### Target volume per atom among crystals of space group C2/m that contain oxygen

The task is to find, among 14 crystals of space group C2/m that contain oxygen, a crystal with a volume per atom of 12.0 Å³, within 0.2 Å³. Candidates are calculated one at a time with SevenNet-l3i5 in SevenNet. The candidates and their known mean atomic mass are as follows.

\begin{tabular}{lr}
\hline
candidate & mean atomic mass (u) \\
\hline
Cu7AgO4 & 51 \\
LaAl2Cu3O6 & 40 \\
SrRuO3 & 47 \\
CrPdO2 & 48 \\
Ba2PbBiO6 & 79 \\
Ba2LaTaO6 & 69 \\
ZrHf4O10 & 64 \\
NaSc2AuO4 & 47 \\
TiAlBi2O6 & 59 \\
NaLiNb4O10 & 35 \\
Sr2PtTeO6 & 59 \\
Li2MgGeO4 & 22 \\
Sr4ScNbO8 & 44 \\
Li2CdGeO4 & 33 \\
\hline
\end{tabular}

Among crystals of space group C2/m that contain oxygen, those with a higher mean atomic mass have mostly had a larger volume per atom in earlier results, and the search uses this as a guide.

The search starts with Ba2PbBiO6, which gives 16.9 Å³.

This is above the target, so the next candidate has a lower mean atomic mass: CrPdO2, with a mean atomic mass of 48 u. It gives 11.8 Å³.

The search ends here, since this crystal meets the target within the tolerance.